Identifying, among crystals that contain lead, a crystal of given maximum zone-centre phonon frequency without LO shift

The task is to find which of 9 crystals that contain lead has a maximum zone-centre phonon frequency without LO shift of 564.68 cm⁻¹, within 20.00 cm⁻¹. The maximum zone-centre phonon frequency without LO shift is calculated for one candidate at a time with MACE-MPA-0 in MACE 0.3.16. Values of volume per atom for the candidates, as obtained in earlier calculations, are collected below.

\begin{tabular}{lr}
\hline
candidate & volume per atom (Å³) \\
\hline
CaGeSnPb5O2 (Amm2) & 25.4 \\
NbSnPb2S6 (P4/mmm) & 24.2 \\
CuHgPb2O4 (P4/mmm) & 17.1 \\
BaSrTiPbO6 (F-43m) & 14.3 \\
Ba4Sn5PbO15 (P4/mmm) & 14.5 \\
LuGaPb (Imma) & 25.3 \\
SrZr3Pb2O9 (Amm2) & 15.1 \\
Zr2TiPb3O9 (Cmmm) & 14.2 \\
CaZr2PbO6 (Cmmm) & 14.2 \\
\hline
\end{tabular}

Earlier results show that for crystals that contain lead the maximum zone-centre phonon frequency without LO shift is mostly lower when the volume per atom is larger. The choice of candidates follows this trend.

The search begins with SrZr3Pb2O9, which gives 757.33 cm⁻¹. This is above the target, so a crystal with a larger volume per atom is taken next: CuHgPb2O4, with a volume per atom of 17.1 Å³. It gives 555.17 cm⁻¹. This meets the target within the tolerance, and the crystal sought is thus identified.